# Finding a crystal with a chosen density among crystals of two elements

This section searches 13 crystals of two elements for a density of 7.5 g/cm³ within 0.5 g/cm³. Each candidate is calculated in turn with r2SCAN in the unnamed plane-wave code. For all candidates, the mean atomic mass is known in advance, as the following table shows.

```
candidate  structure  mean atomic mass (u)
Ag2Te         P2_1/c                   114
V3Mo            Cmcm                    62
TaW6            Fmmm                   183
V2In          I4/mmm                    72
Si3Ge           P3m1                    39
NiSb       NiAs type                    90
Ga3Pd7          C2/m                    95
Si7Pb             Pm                    50
NbGe2         P6_222                    79
RuW             Imma                   142
AgW2            Cmmm                   159
LaAl       CsCl type                    83
ZrHf         WC type                   135
```

Among crystals of two elements, a higher mean atomic mass mostly goes with a higher density, according to earlier results. The search uses this to pick the next candidate.

Our first calculation, for NiSb, gives a density of 8.8 g/cm³. We continue with NbGe2, whose mean atomic mass is lower at 79 u, because the last result is too high. This yields 8.2 g/cm³. A linear estimate from the last two results places the target near a mean atomic mass of 66 u. The nearest remaining candidate is V3Mo (62 u), which yields 7.5 g/cm³. The value lies within the tolerance, so this is the crystal in question and no further candidates need checking.